Calculations with MACE at the MACE-MPA-0+D3(BJ) level were used to find the pressure for which the mean nearest-neighbour distance of ScAlO3 (I4/mcm) lies within 0.0010 Å of 1.8945 Å. I could run the calculations only at the following settings: 0, 3, 6 and 12 GPa.

The first run, at 0 GPa, gave 1.9083 Å. It is known that pressure usually brings the atoms closer together. Because the current value was too high, this pointed to 3 GPa as the next setting, and the run there gave 1.9008 Å. The last two runs, joined by a straight line, point to about 5.5 GPa. I therefore calculated at 6 GPa and obtained 1.8938 Å. With this value inside the tolerance, I ended the search, having made three runs.